Among 9 crystals of space group Amm2, a crystal is sought with a maximum zone-centre phonon frequency without LO shift of 952.9 cm⁻¹, within a tolerance of 20.0 cm⁻¹. The maximum zone-centre phonon frequency without LO shift of each candidate is calculated in turn with PET-MAD-S 1.6, using UPET 0.3.1. Earlier calculations provide the volume per atom for every candidate, as given in the following table.

```
candidate,volume per atom (Å³)
BaCdSn2,34.431
VTlF8,13.342
Al3GeB5,9.953
Y4Al4SiGe3,20.139
ZrTi2WSi8,14.591
IrWO5,13.000
W2MoSiC2,12.100
ZrHf3N2,15.480
TiTaAl3Ag,16.204
```

Earlier results for crystals of space group Amm2 show that those with a larger volume per atom mostly have a lower maximum zone-centre phonon frequency without LO shift, and this guides the choice of candidates.

The search begins with W2MoSiC2, whose maximum zone-centre phonon frequency without LO shift is calculated to be 605.9 cm⁻¹.

The result lies below the target. A candidate with a smaller volume per atom is therefore selected, namely Al3GeB5, at 9.953 Å³, and its calculation yields 942.7 cm⁻¹.

Accordingly, this is the crystal that was looked for, and no further candidates need be examined.